Which shear strain between [1-100] and [11-20] gives ThZn2 (P6/mmm) the wanted maximum zone-centre phonon frequency without LO shift

Here is how I found the shear strain between [1-100] and [11-20] at which ThZn2 (P6/mmm) has a maximum zone-centre phonon frequency without LO shift of 195.71 cm⁻¹, to within 0.70 cm⁻¹. All runs were done with r2SCAN in the unnamed plane-wave code. The settings open to us are 0, +1.2, +2.4 and +3.6 %, and no other values can be run.

To begin with I tried 0 %, which gave 190.95 cm⁻¹.

Because the run at the end of the range already gave too low a value, the remaining candidates all lay on one side of it. Of those, +1.2 % was next, and it gave 194.40 cm⁻¹.

The value moved toward the target without reaching it, so the next run was at +2.4 %, further in the same direction, and came out at 197.97 cm⁻¹.

No setting reached the target in the end. +1.2 % and +2.4 % are neighbours among the available settings, and 195.71 cm⁻¹ lies between their results, yet neither result falls within the tolerance. The closer of the two is +1.2 %, with 194.40 cm⁻¹, and a straight line between them reaches the target at about +1.6 %.

Below is the full list of those runs, kept in the order in which they were made.

| strain (%) | max. phonon at Γ, no LO shift (cm⁻¹) |
|---|---|
| 0 | 190.95 |
| 1.2 | 194.40 |
| 2.4 | 197.97 |